**Which biaxial strain in the (001) plane gives Sr3Ti2O7 (I4/mmm) the wanted in-plane stress**

At what biaxial strain in the (001) plane does the in-plane stress of Sr3Ti2O7 (I4/mmm) reach 2.022 GPa, within 0.400 GPa? Calculations with rigid-ion Morse in LAMMPS answer this. Calculations can be run at -2, -1, +1 and +2 % and at no other settings.

First run: -2.252 GPa at -1 %. The value so far is too low. It is known that more stretching needs more tensile stress. The next setting is therefore +1 %. It gives 2.018 GPa. The result meets the target within the tolerance. No further runs are needed.